Exercise: at which biaxial strain in the (100) plane does the volume per atom of MgZn4O5 (Cm) reach 11.91 Å³, within 0.02 Å³? Calculations with PBE in VASP 6.6.1 answer this. Only the settings -3.6, -2.4, -1.2 and 0 % can be used for runs.

Run 1, at 0 %, gives 12.34 Å³.

So far the result is too high, and stretching a crystal usually gives it more volume. This points to -1.2 %, which gives 12.20 Å³.

A linear estimate gives about -3.7 %. The nearest setting that can be run is -3.6 %. It gives 11.91 Å³.

Close enough to 11.91 Å³, within the tolerance. Done.